## Fe3Se4 (C2/m): setting the net spin moment per atom by biaxial strain in the (010) plane

We want to know at what biaxial strain in the (010) plane the net spin moment per atom of Fe3Se4 (C2/m) comes to 0.358 μB, give or take 0.010 μB. To find out, we run PBEsol in GPAW. The available settings are -1.6, -0.8, 0, +0.8 and +1.6 %. Nothing in between can be computed.

The first run, at 0 %, gives 0.492 μB.

The value is above the target, but from a single run we cannot tell the direction. A second run at −0.8 % gives 0.431 μB.

A straight line through the last two runs reaches the target at about −1.76 %. The nearest setting available is −1.6 %, which gives 0.363 μB.

That falls within the tolerance, so the search is finished.